**A wanted minimum optical phonon frequency among crystals of space group P6_3/mmc: search notes**

Among 10 crystals of space group P6_3/mmc, I want the one whose minimum optical phonon frequency comes to 20.75 cm⁻¹ within 1.00 cm⁻¹. The minimum optical phonon frequency is calculated with r2SCAN+D3(BJ) in the unnamed code, candidate by candidate. For each candidate the mean nearest-neighbour distance is already known from earlier calculations, as follows.

```
candidate,mean nearest-neighbour distance (Å)
InCuO2,1.9125
GaS,2.3257
AlAgO2,1.9585
InSe,2.6431
InS,2.5203
NaTaO2,2.1814
WS2,2.4042
MoS2,2.4004
AlS,2.3050
LiTaO2,2.1005
```

In earlier results for crystals of space group P6_3/mmc, mean nearest-neighbour distances and minimum optical phonon frequencies mostly move in opposite directions, a larger mean nearest-neighbour distance with a lower minimum optical phonon frequency. That guides which candidate I try. Run 1 is AlS, giving 27.24 cm⁻¹. That is above the target. I move to a larger mean nearest-neighbour distance and take MoS2 (2.4004 Å), which gives 31.89 cm⁻¹. Against the rule of thumb, MoS2 takes me further from the target. The mean nearest-neighbour distance alone does not decide it, and I go on. Since the value is too high, I pick InSe, whose mean nearest-neighbour distance is larger at 2.6431 Å. Result: 16.80 cm⁻¹. Taking the last two results as a straight line, the target lies at a mean nearest-neighbour distance near 2.5796 Å, so I calculate InS (2.5203 Å) next: 20.27 cm⁻¹. This is the crystal sought. Search finished after four runs.